For HfCo2Si2 (I4/mmm), the in-plane stress is to reach 6.77 GPa, within 0.80 GPa. The biaxial strain in the (001) plane needed for this is found with PBEsol calculations in SIESTA. Runs are available only at -2.4, -1.2, +1.2 and +2.4 %.

A first run is made at +1.2 %. The result is 3.78 GPa. The result so far is too low. Since more stretching needs more tensile stress, the next setting is +2.4 %. It gives 7.00 GPa.

The result is close enough to the target. The search took two runs. Between the runs, an interpolation gives +2.31 % as the setting for exactly 6.77 GPa.